The aim here is to find at which biaxial strain in the (010) plane the density of TiSi (Pnma) comes to 4.188 g/cm³, within 0.010 g/cm³. I answer this with PBEsol calculations in VASP. Calculations can be carried out only at the following settings: -1.5, 0, +1.5 and +3 %.

I began at 0 % and obtained 4.348 g/cm³. It is known that stretching a crystal usually lowers its density. As my value so far was too high, I moved to +3 %, where the calculation gave 4.188 g/cm³. This lies within the tolerance around the target of 4.188 g/cm³, so I ended the search after two runs.